At which share of In replaced by Ga does the density of AlIn2As3 (Pm) reach 4.973 g/cm³, to within 0.010 g/cm³? Calculations with r2SCAN in VASP are used to find out. A run may be requested at 0, 25, 50, 75 and 100 %, but not at any other setting.

A first calculation at 75 % yields 4.835 g/cm³. That is too low, and one run does not show which way to go, so a second run is made at 100 %. It gives 4.751 g/cm³.

Drawing a straight line through the last two results, we expect the target at about 34 %. The nearest setting we can use is 25 %. It gives 4.971 g/cm³. This is within the tolerance of the target, and the search is complete.